# Share of S replaced by Se and the mean nearest-neighbour distance of PbS2 (Fd-3m)

The task is to find the share of S replaced by Se at which the mean nearest-neighbour distance of PbS2 (Fd-3m) reaches 2.6635 Å, within 0.0070 Å. HSE06 calculations in the unnamed code provide the answer. The available runs cover 0, 37.5, 62.5, 75 and 100 % and no settings in between.

A first calculation at 100 % returns 2.8055 Å. The search opens at the extreme end of the range, and the result there is too high. That leaves settings on one side only. We run 75 % next and obtain 2.7509 Å. A linear estimate from the last two results points to roughly 35 %, so the next run goes to 37.5 %, the closest available setting, and returns 2.6987 Å. From the last two runs, a linear estimate gives about 12 %. The closest setting is 0 %, and it gives 2.6640 Å. That meets the target of 2.6635 Å within the tolerance, and the search stops.